# Search among films with (010) faces that contain germanium for a crystal with a prescribed work function

We sought which of 13 films with (010) faces that contain germanium has a work function of 4.74 eV, within 0.04 eV, calculating the work function one candidate at a time with PBEsol in the unnamed plane-wave code. From earlier calculations, the mean nearest-neighbour distance is available for all candidates. These values are listed below.

```
candidate,crystal structure,film,mean nearest-neighbour distance (Å)
TiSiGe(010),Fdd2,6.5 Å,2.5839
W2Si3Ge(010),Cmmm,4.0 Å,2.5090
Si4Ge3SnC2(010),Cm,5.5 Å,2.0461
CoGe(010),C2/m,9.3 Å,2.3379
HfTiSiGe(010),Pm,5.5 Å,2.5293
NiPtGe2(010),P2_1/c,8.9 Å,2.3945
CoPtGe2(010),–,"7 Å, Co at the surface",2.3111
W3Si5Ge(010),Fmm2,13.7 Å,2.5417
PdPtGe2(010),Pmn2_1,11.4 Å,2.4876
Zr2SiGe(010),Pmn2_1,14.0 Å,2.6091
ScZrGa2Ge2(010),Amm2,9.7 Å,2.7475
Cu2GeS3(010),Imm2,16.5 Å,2.2163
NiPt5SiGe3(010),Amm2,5.2 Å,2.4086
```

Among films with (010) faces that contain germanium, a larger mean nearest-neighbour distance has mostly gone with a smaller work function in earlier results, and the choice of candidates is guided by this.

The search starts with Zr2SiGe(010), which yields a work function of 2.75 eV. As the result is too low, Si4Ge3SnC2(010) was taken next because of its smaller mean nearest-neighbour distance, 2.0461 Å, and it gives 4.89 eV. As the result is too high, Cu2GeS3(010) was taken next because of its larger mean nearest-neighbour distance, 2.2163 Å, and it gives 4.82 eV. A linear estimate from the last two results places the target near a mean nearest-neighbour distance of 2.4108 Å. The closest remaining candidate is NiPt5SiGe3(010), with 2.4086 Å. It gives 5.11 eV. Contrary to the rule of thumb, the result for NiPt5SiGe3(010) moved away from the target, which shows that the mean nearest-neighbour distance alone does not determine the outcome. With the result above the target, we turned to HfTiSiGe(010), whose mean nearest-neighbour distance of 2.5293 Å is larger, and found 4.01 eV. On a linear estimate, the target should be met at a mean nearest-neighbour distance near 2.4492 Å. PdPtGe2(010), with a mean nearest-neighbour distance of 2.4876 Å, is the nearest of the remaining crystals and gives 4.70 eV. Since this lies within the tolerance, this crystal is the one that was looked for, and six runs were needed in all.